Question: at which thickness of a film with (11-20) faces does the band gap of MgCd2O3 (P3m1) reach 1.100 eV, within 0.030 eV? Answered with PBE calculations in VASP. Only the settings 3.5, 5.2, 7 and 8.7 Å are open for runs.

Initial setting 5.2 Å gives 1.175 eV. The value is above the target, and the direction is not yet known. Second run at 7 Å gives 1.092 eV. That is near enough to 1.100 eV, so the search ends after two runs.